This search aims to identify, among 10 single layers, one whose effective hole mass equals 0.615 mₑ within 0.060 mₑ. The effective hole mass of each candidate is computed individually with PBE in VASP 6.6.1. The following table gives, for each candidate, the minimum direct gap taken from earlier calculations.

```
candidate,minimum direct gap (eV)
Ge5Sn3Se5S3,1.176
AuI,2.420
ZrHf2SeS5,1.075
GeTe,0.926
SbI3,2.355
LaBiI6,3.082
Zr2TiSe2S4,0.464
Hf3Se2S4,1.096
MgI2,3.983
Mg2SiSe6S,1.387
```

Among single layers, earlier results indicate that a larger minimum direct gap mostly goes with a larger effective hole mass. The search uses this as a guide.

Beginning with LaBiI6, the calculation yields an effective hole mass of 2.456 mₑ. To bring the result down, a candidate with a smaller minimum direct gap is needed. The next calculation is for Zr2TiSe2S4, with a minimum direct gap of 0.464 eV, and gives 0.181 mₑ. Joining the last two results by a straight line places the target near a minimum direct gap of 0.963 eV. Among the candidates left, GeTe (0.926 eV) is the closest, and its calculation yields 0.146 mₑ. With GeTe, the search moved away from the target rather than toward it, in contradiction to the rule of thumb. Evidently more than the minimum direct gap is involved. The search is carried on from here. As the value is too low, a candidate with a larger minimum direct gap is selected, namely Mg2SiSe6S, with 1.387 eV. Its result is 0.577 mₑ. The result matches the target of 0.615 mₑ within the tolerance, so this crystal is the one sought, found after four runs.